### Screening crystals of space group R3 for a wanted minimum optical phonon frequency

Goal: among 14 crystals of space group R3, find one with a minimum optical phonon frequency of 55 cm⁻¹ (tolerance 6 cm⁻¹). Each candidate is calculated separately in SevenNet at the SevenNet-0+D3(BJ) level. The table below gives the volume per atom of the candidates as found in earlier calculations.

| candidate | volume per atom (Å³) |
|---|---|
| ScGa2InO6 | 11.08 |
| MgGeBr6 | 29.43 |
| Mg2HfSiO6 | 10.05 |
| Zn2SiSnO6 | 10.38 |
| TiZn2SnO6 | 11.07 |
| AlGaIn2O6 | 11.03 |
| Mg2HfGeO6 | 10.66 |
| Mg2TiSiO6 | 9.54 |
| MgZnSi2O6 | 8.97 |
| LaScBi2O6 | 15.40 |
| Sc3BiO6 | 12.63 |
| Sc2I3Br3 | 34.41 |
| Mg2ZrSiO6 | 10.06 |
| Mg2SiGeO6 | 9.37 |

Choice of candidate uses a trend from earlier results: among crystals of space group R3, those with a larger volume per atom mostly have a lower minimum optical phonon frequency.

For MgZnSi2O6, taken first, the minimum optical phonon frequency is 155 cm⁻¹. The result is above target. Next comes MgGeBr6, whose volume per atom is larger at 29.43 Å³, and it gives 51 cm⁻¹. It meets the target of 55 cm⁻¹. This is the crystal sought.